Question: at which share of Pb replaced by Sr does the film height of SnPbO2 (single layer) reach 2.305 Å, within 0.010 Å? The answer is obtained from PBE calculations in VASP. Calculations are available only at 0, 33.3, 66.7 and 100 %.

Starting at 66.7 %, the value obtained is 2.279 Å. Too low, and with a single point the direction is undetermined. A second run at 33.3 % yields 2.308 Å. The deviation from the target 2.305 Å is within the tolerance, so the search stops here.